Among 16 crystals of four elements, one with a minimum direct gap of 1.3 eV within 0.2 eV is sought. The calculations use HSEsol in VASP, one candidate at a time. Relaxation of the structures had been done with PBEsol before this step.

Below, each candidate is listed with its known mean atomic mass.

\begin{tabular}{lr}
\hline
candidate & mean atomic mass (u) \\
\hline
MgHgTeSe (P3m1) & 108 \\
TiBN2Cl (I-4m2) & 24 \\
Ba2ScNbO6 (Fm-3m) & 51 \\
ScZnAlO4 (R3m) & 29 \\
YAl2GaN4 (P-42m) & 34 \\
LuGa2InO6 (P-3m1) & 53 \\
Al2GaSbN4 (Pm) & 38 \\
ScAlIn2N4 (Pm) & 45 \\
Mg2HgTe2Se (P3m1) & 97 \\
SnPb5Se3S3 (Cm) & 124 \\
K2TiSb2S6 (P-3) & 51 \\
LuScSi2O7 (C2) & 35 \\
ZrHfSe2S2 (C2) & 82 \\
Sr2ScNbO6 (Amm2) & 41 \\
TiSi2SnO8 (P3) & 29 \\
Al4Ga4Sb3As5 (Pm) & 70 \\
\hline
\end{tabular}

Guiding the choice is a rule from earlier results for crystals of four elements: as mean atomic mass rises, minimum direct gap mostly falls.

Starting with Al2GaSbN4, the calculation gives 1.9 eV. Too high. Next is Ba2ScNbO6, whose mean atomic mass of 51 u is higher, with a result of 4.2 eV. That is further from the target than before, so the mean atomic mass of Ba2ScNbO6 did not predict it well. The search continues. Since the result is too high, Mg2HgTe2Se is chosen next for its higher mean atomic mass of 97 u, and it gives 1.3 eV. That matches 1.3 eV closely enough, so the search stops after three runs.